Picking a crystal from crystals that contain aluminium by its formation energy

The task is to pick out, among 16 crystals that contain aluminium, one with a formation energy of -0.776 eV/atom, within 0.040 eV/atom. Each candidate is calculated in turn with PBE in VASP. For every candidate, the volume per atom is known from previous calculations, as the following table shows.

| candidate | volume per atom (Å³) |
|---|---|
| Y3Al3InSbN8 (Pm) | 14.31 |
| AlGa2N3 (P-3m1) | 9.31 |
| Al2InN3 (P3m1) | 12.35 |
| ScAlGaN3 (Cmmm) | 10.07 |
| Al3Ga3Sb4As2 (Pm) | 27.98 |
| La5Al3Fe2 (Cmcm) | 25.81 |
| Er6Mn22Al (Fm-3m) | 14.80 |
| Al3Co (P4/mmm) | 14.19 |
| ScAlGa2N4 (P-42m) | 12.19 |
| AlGa2InCu2O8 (Pm) | 11.25 |
| AlGa3P4 (P3m1) | 20.85 |
| V2Al3Ag9 (P-3m1) | 18.78 |
| AlGa3Sb3As (P3m1) | 28.51 |
| VAlCoCu (P4mm) | 12.39 |
| V4Al13Ge4 (F-43m) | 16.85 |
| Ti2AlAg (P4/mmm) | 16.63 |

The choice is guided by a trend seen in earlier results for crystals that contain aluminium: those with a larger volume per atom mostly have a higher formation energy as well.

First in line is ScAlGaN3, with a calculated formation energy of -0.925 eV/atom. The result falls short, which calls for a crystal with a larger volume per atom. The choice falls on ScAlGa2N4, at 12.19 Å³, and the calculation gives -0.916 eV/atom. The value lies below the target. A larger volume per atom is needed, and Al3Co, with 14.19 Å³, gives -0.273 eV/atom. A straight line through the last two results puts the target at a volume per atom of about 12.63 Å³. Of the crystals left, VAlCoCu comes closest with 12.39 Å³, and it gives -0.214 eV/atom. The result for VAlCoCu does not follow the rule of thumb and ends up further from the target. Clearly the volume per atom is not everything, and the search proceeds. Being too high, the result points towards a smaller volume per atom, so Al2InN3 is tried next. Its volume per atom is 12.35 Å³, and it yields -0.785 eV/atom. That is within the tolerance, so this crystal is the one the search was looking for, found after five runs.